## Reaching a wanted density in NaSrHfNbO6 (F-43m): a scan of the biaxial strain in the (001) plane

The question here is which biaxial strain in the (001) plane brings the density of NaSrHfNbO6 (F-43m) to 5.771 g/cm³ within 0.010 g/cm³. It is answered with r2SCAN calculations in VASP. At settings other than 0, +1, +2 and +3 %, no runs could be done.

The first run, at 0 %, gives 6.058 g/cm³.

Up to this point the value was too high. It is known that stretching a crystal usually lowers its density, so the search moved to +2 % and obtained 5.869 g/cm³.

A linear estimate from the last two runs puts the target at about +3.0 %, so the next run is at +3 %, the nearest setting available. It gives 5.777 g/cm³.

The difference from the target is within the tolerance, and the search was complete after three runs.